From a set of 12 crystals that contain nitrogen, a crystal with a band gap of 0.924 eV, within 0.200 eV, is to be found. For this, G0W0@PBE calculations in VASP are carried out on one candidate after another. Structural relaxation had been performed separately, with PBEsol, before the values reported here were computed. Values of mean atomic mass, already available for each candidate, are as follows.

| candidate | structure | mean atomic mass (u) |
|---|---|---|
| GaAlN2 | Pmc2_1 | 31.2 |
| Sc2AlGaN4 | P4/mmm | 30.3 |
| BN | zinc blende | 12.4 |
| Sc3AlN4 | C2/m | 27.2 |
| LiNO2 | Imm2 | 13.2 |
| ScAlN2 | R3m | 25.0 |
| YGaN2 | Pmc2_1 | 46.7 |
| Sc3InN4 | Cmmm | 38.2 |
| Mg4ZrN4 | P-43m | 27.2 |
| YSc2InN4 | P2/m | 43.7 |
| GaInN2 | Pmn2_1 | 53.1 |
| Al2GaBP2N2 | Pm | 28.1 |

In earlier results for crystals that contain nitrogen, the mean atomic masses and band gaps mostly move in opposite directions: a higher mean atomic mass goes with a smaller band gap. The search draws on this. The search starts with Al2GaBP2N2, for which the calculation gives 1.710 eV. As the value is too high, a candidate with a higher mean atomic mass is selected, namely Sc2AlGaN4, with 30.3 u. Its result is 1.040 eV. This crystal is therefore the one sought, and the search ends here.